So, for PbSe (rock salt), we're looking for the biaxial strain in the plane normal to [111] where the volume per atom comes out at 30.12 Å³, within 0.02 Å³. Each run is an r2SCAN calculation in the unnamed plane-wave code. Here the choice is fixed in advance: a run is possible at 0, +0.42, +0.83, +1.25, +1.67, +2.08 and +2.5 % and at no other setting.

First we try 0 %, which gives 29.48 Å³. Here is the reasoning. The value is too low, and stretching a crystal usually gives it more volume. Following that, we pick +1.25 % and get 29.82 Å³. Drawing a straight line through these two points, the target falls at roughly +2.35 %. We go to +2.5 %, the closest setting we can use, and get 30.16 Å³. Now we've bracketed it somewhere between +1.25 % and +2.5 %. The next run is at +2.08 %, between the two, and gives 30.05 Å³. Between +2.08 % and +2.5 % the result crosses 30.12 Å³, but those are neighbouring settings and neither lands within the tolerance. We stop here. The best we have is +2.5 %, giving 30.16 Å³, and a linear estimate puts the crossing at about +2.35 %.